The question is which pressure gives SiGe (zinc blende) a lattice parameter a of 5.51 Å, to within 0.01 Å. I answered it with PET-OMat-S calculations in UPET. Runs are only available at 0, 1, 2, 3 and 4 GPa.

At 2 GPa the result is 5.55 Å. Pressure usually shortens the lattice parameters. With the current value too high, that points to 3 GPa, and the run there gives 5.53 Å.

A straight line through the last two runs reaches the target at about 4.0 GPa. The nearest available setting is 4 GPa, which gives 5.51 Å. This is within the tolerance, and the search is done.

Full list of runs, in the order in which they were done:

\begin{tabular}{lr}
\hline
pressure (GPa) & a (Å) \\
\hline
2 & 5.55 \\
3 & 5.53 \\
4 & 5.51 \\
\hline
\end{tabular}